For BaSr2Ge3O9 (P4/mmm), the question is which biaxial strain in the (110) plane gives a volume per atom of 11.87 Å³, with a tolerance of 0.04 Å³. The runs use PBEsol in VASP 6.6.1. Calculations are available only at 0, +1.5, +3 and +4.5 %.

The search begins at 0 %, which gives 11.34 Å³. So far the value is too low. It is known that stretching a crystal usually gives it more volume, and this points to +3 % as the next setting. The calculation there gives 11.88 Å³. Since the value is now within the tolerance, no further runs are needed. The search took two runs in all. To hit exactly 11.87 Å³, interpolation between the runs suggests a setting of about +2.94 %.